Screening crystals of four elements by band gap

The task is to find which of 12 crystals of four elements has a band gap of 2.490 eV, within 0.100 eV. The band gap is calculated for one candidate at a time with PBE in Quantum ESPRESSO. The table below lists the mean nearest-neighbour distance of every candidate, as known from earlier calculations.

| candidate | structure | mean nearest-neighbour distance (Å) |
|---|---|---|
| ZrHf2GeO8 | Amm2 | 1.9683 |
| Sr2ZrTiO6 | Fm-3m | 2.1598 |
| TaAl7Rh3W | P312 | 2.6689 |
| NaSrIn3P4 | P-43m | 2.6782 |
| Hf2InAgO6 | P4/mmm | 2.1939 |
| LaAlAu3Ge | P2/m | 2.8023 |
| ZrNbCN | P3m1 | 2.2488 |
| VWCN | R3m | 2.0705 |
| CsLiNb2O6 | R3m | 1.9856 |
| LaScAl2O6 | Imm2 | 1.9744 |
| KScCd2F8 | Cm | 2.1032 |
| LaLuAl2O6 | P4/mmm | 2.0101 |

For crystals of four elements, earlier results suggest that the band gap is mostly smaller when the mean nearest-neighbour distance is larger. The choice of candidates follows this trend. Our first calculation, for VWCN, gives a band gap of 0.000 eV. The result is below the target. We move to a crystal with a smaller mean nearest-neighbour distance, ZrHf2GeO8 at 1.9683 Å, and obtain 2.482 eV. This is the crystal the search was looking for.